Out of 13 crystals that contain thallium, the goal is one with a volume per atom of 20.1 Å³, within 0.4 Å³. Candidates are calculated one after another with PBE+U in VASP.

For each candidate the mean atomic mass is already available:

```
candidate	mean atomic mass (u)
Sr3MnTlO6 (C2/c)	56.20
LiTl2FeF6 (Fm-3m)	58.55
MnAlTl2O4 (Imma)	69.33
V2TlPbF9 (C2/c)	52.65
Tl4CoO3 (C2/c)	115.56
Cs6Gd4TlHg12 (Immm)	175.56
EuTl2RhSi2 (Imma)	119.97
VTlO3 (Pbcm)	60.66
VTlAgO4 (Pnma)	61.03
NaMn6TlO12 (P2)	37.45
RbCrTl2F6 (Fm-3m)	66.02
Cr5Tl7O12 (C2/m)	78.44
VZnTlO4 (P2_1)	54.96
```

Looking at earlier results for crystals that contain thallium, the ones with a higher mean atomic mass mostly show a larger volume per atom, so the mean atomic mass serves as a guide in the choice. The first candidate is LiTl2FeF6, and its volume per atom comes out at 14.8 Å³. That is too low, so the next candidate should have a higher mean atomic mass: Cr5Tl7O12, with 78.44 u. It gives 16.2 Å³. A straight line through the last two results puts the target at a mean atomic mass of about 133.85 u. Of the remaining candidates, EuTl2RhSi2 comes nearest (119.97 u), and it gives 24.5 Å³. Too high. A lower mean atomic mass should help, so Tl4CoO3 is next, with a mean atomic mass of 115.56 u, and it gives 24.3 Å³. Here is where things stand after four runs: no match. The rule we searched by, together with what the runs gave, puts the mean atomic mass of the wanted crystal somewhere from 78.44 u to 115.56 u. None of the remaining untried candidates sits in that range. Of everything computed, Cr5Tl7O12 came nearest, with 16.2 Å³.